This protocol describes a search for the biaxial strain in the (010) plane at which the maximum zone-centre phonon frequency without LO shift of SnSiO4 (Cmmm) equals 961.66 cm⁻¹ within 3.00 cm⁻¹. All runs use rigid-ion Morse in LAMMPS. No settings other than -1.2, 0, +1.2 and +2.4 % can be used for a run.

Run 1 is made at 0 %. Result: 938.80 cm⁻¹. The value is below the target. A single run does not show the direction, so we try +2.4 % next and obtain 900.66 cm⁻¹. From a linear estimate through the two most recent runs, the target should lie at about -1.4 %. The next run is at -1.2 %, the nearest available setting, and gives 963.72 cm⁻¹. This lies within the tolerance around the target of 961.66 cm⁻¹, so the search ends after three runs.

The table that follows records each run in turn, in the order of execution.

```
strain (%)  max. phonon at Γ, no LO shift (cm⁻¹)
0                                         938.80
2.4                                       900.66
-1.2                                      963.72
```